We look for the pressure at which AlCuIr (C2/m) has a mean nearest-neighbour distance of 2.4774 Å. A deviation of up to 0.0010 Å is accepted. The calculations use r2SCAN in VASP 6.6.1. Runs can be carried out at 0, 2, 4 and 8 GPa and at no other settings.

The search starts at 0 GPa. The result is 2.5029 Å. At this point the value is too high. The relevant fact is that pressure usually brings the atoms closer together. This points to 2 GPa as the next setting. The run gives 2.4960 Å. A linear estimate from the last two runs puts the target near 7.4 GPa. The closest setting that can be used is 8 GPa. The run there gives 2.4773 Å. The result falls inside the tolerance. The search is complete.

All runs from this section appear in the table below. They are given in the order in which they were made.

```
pressure (GPa)  mean nearest-neighbour distance (Å)
0                                            2.5029
2                                            2.4960
8                                            2.4773
```